Goal: a formation energy of −1.54 eV/atom, within 0.04 eV/atom. Candidates: 10 crystals that contain hafnium. Method: PET-OMAD-S in UPET, one candidate per run.

The mean nearest-neighbour distance of every candidate is known from earlier calculations. Here they are.

| candidate | mean nearest-neighbour distance (Å) |
|---|---|
| HfTi2Si3 (Cmmm) | 2.6025 |
| Hf3AlN (Cmcm) | 2.3487 |
| Hf4AlN3 (P6_3/mmc) | 2.3187 |
| ZrHfSi4 (Amm2) | 2.5614 |
| Hf2CN (P-3m1) | 2.2755 |
| BaHfPt2 (Amm2) | 2.7919 |
| HfTiTaN3 (P-3m1) | 2.1679 |
| HfTiN2 (C2/m) | 2.1545 |
| Hf2VCN2 (P3m1) | 2.1637 |
| HfMoAs4 (Cm) | 2.5969 |

For crystals that contain hafnium, those with a larger mean nearest-neighbour distance mostly have a higher formation energy. This guides the choice.

Start with HfTiN2. The result is −1.93 eV/atom.

Too low. Next is Hf4AlN3, whose mean nearest-neighbour distance is larger (2.3187 Å). The result is −1.56 eV/atom.

This crystal matches the target. The search ends.